### Share of S replaced by Se as a control on the volume per atom of CuS2 (Pnnm)

The task: find the share of S replaced by Se at which CuS2 (Pnnm) has a volume per atom of 16.94 Å³, within 0.20 Å³. We calculate with PBE in CP2K 2026.2. We restrict the search to 0, 25, 50, 75 and 100 %, since these are the only settings at which a run is possible.

The first run, at 25 %, gives 17.74 Å³. Too high. With only one run we lack a direction, so we calculate at 75 % and find 19.42 Å³. If we draw a straight line through the last two results, it hits the target near 1 %. At 0 %, the nearest setting, we obtain 16.85 Å³. This result meets the target within the tolerance, and the search ends.